The task is to find, among 11 crystals of three elements, one whose mean nearest-neighbour distance equals 2.614 Å within 0.030 Å. Calculations with PBEsol in the unnamed plane-wave code are done one candidate at a time. We already know the mean atomic mass of all candidates. It is listed below.

| candidate | mean atomic mass (u) |
|---|---|
| BeCd4Se5 (I-4) | 85.4 |
| Zn3GaN (Pm-3m) | 56.0 |
| Ti2CuMo (P4/mmm) | 63.8 |
| Hf2TiC3 (P-3m1) | 73.5 |
| Si3SnC2 (Cm) | 37.8 |
| VCoB2 (I-4m2) | 32.9 |
| Ga3In4As7 (R3m) | 85.2 |
| Ti8Si5Ge3 (P2/m) | 46.3 |
| In2SbP (R3m) | 95.6 |
| InAu2Bi (P-6m2) | 179.4 |
| Be4Te3O (P-43m) | 54.4 |

Earlier results suggest a rule that holds for crystals of three elements. Where the mean atomic mass is higher, the mean nearest-neighbour distance is mostly larger as well. We follow this rule in choosing candidates.

The starting candidate is BeCd4Se5. The value obtained is 2.431 Å.

Too low. We move to a higher mean atomic mass and select In2SbP, with 95.6 u. There the value is 2.619 Å.

This is the crystal we were looking for.